# TaMn3Zn4 (Cmmm): in-plane stress against biaxial strain in the (100) plane

For TaMn3Zn4 (Cmmm), the in-plane stress depends on the biaxial strain in the (100) plane. Using PET-OMat-S in UPET 0.3.1, we search for the biaxial strain in the (100) plane that gives −0.98 GPa, within 0.07 GPa. Consider only -1.5, -0.75, +0.75 and +1.5 %, since runs at any other setting are not possible here.

Start with +1.5 %. The result is 0.44 GPa. The current result is too high. It is known that more stretching needs more tensile stress. The search therefore moves to +0.75 %, which gives 0.16 GPa. The line through the two most recent results meets the target at roughly −2.30 %. Rounded to an available setting, this is −1.5 %, giving −1.00 GPa. Since this agrees with the target −0.98 GPa within the tolerance, the search stops here.